The target is a mean nearest-neighbour distance of 2.406 Å for MnCo2Si (Heusler), within 0.001 Å. I varied the pressure and calculated each setting with PBEsol in GPAW. I can only run it at 0, 2.5, 5 and 7.5 GPa.

Starting at 0 GPa, I got 2.415 Å.

The current value is too high. The relevant fact here is that pressure usually brings the atoms closer together. Following it, the next setting is 2.5 GPa. That run gives 2.407 Å.

That result meets the target within the tolerance. No further runs are needed.